The goal here is to find, among 8 crystals that contain tantalum, one with an entropy at 298 K of 14.33 J/(K·mol of atoms), within 0.80 J/(K·mol of atoms). Candidates were calculated one after another with PET-OMAD-S in UPET 0.3.1. The mean atomic mass of every candidate is already known and is listed below.

\begin{tabular}{lrr}
\hline
candidate & structure & mean atomic mass (u) \\
\hline
Hf3TaB8 & P6/mmm & 66.91 \\
TaV2B6 & R-3m & 38.63 \\
TaW & CsCl type & 182.39 \\
YScTa2O8 & P2 & 51.98 \\
TiTaN2 & P-3m1 & 64.21 \\
TaP & WC type & 105.96 \\
Ti3TaC4 & Pm-3m & 46.57 \\
TaNbW2 & Pmmm & 160.38 \\
\hline
\end{tabular}

Within crystals that contain tantalum, the mean atomic mass and the entropy at 298 K have mostly risen together in earlier results: a higher mean atomic mass, a higher entropy at 298 K. That helps decide where to look.

First in line is YScTa2O8. Its entropy at 298 K is 19.50 J/(K·mol of atoms).

Above the target, so the search turns to a lower mean atomic mass. For TaV2B6, with a mean atomic mass of 38.63 u, the result is 12.70 J/(K·mol of atoms).

The last two results, joined by a straight line, suggest a mean atomic mass of about 41.83 u. The nearest candidate still available is Ti3TaC4 at 46.57 u. It gives 14.48 J/(K·mol of atoms).

That matches the target of 14.33 J/(K·mol of atoms), and the search ends with this crystal.